To identify a crystal with a density of 7.6 g/cm³ (tolerance 0.2 g/cm³) among 9 crystals of space group P-6m2, PBE calculations were run in VASP for one candidate at a time.

Known values of the mean atomic mass for all candidates were as follows.

| candidate | mean atomic mass (u) |
|---|---|
| MgZr2N | 55.2 |
| InFe2H3 | 38.3 |
| AlNi2 | 48.1 |
| Zr2Si3 | 53.3 |
| MoSi7 | 36.6 |
| B2N | 11.9 |
| In2SbN3 | 65.6 |
| Cd7S | 102.4 |
| SmTa3Cl2 | 127.4 |

For crystals of space group P-6m2, previous results indicated that a higher mean atomic mass was mostly accompanied by a higher density. This trend was used to choose the next candidate. For MgZr2N, the first crystal calculated, the result was 5.1 g/cm³. Since the value fell short of the target, the next candidate had a higher mean atomic mass. This was Cd7S (102.4 u), which gave 7.5 g/cm³. This matched the target of 7.6 g/cm³ within the tolerance, so this crystal was the one being looked for.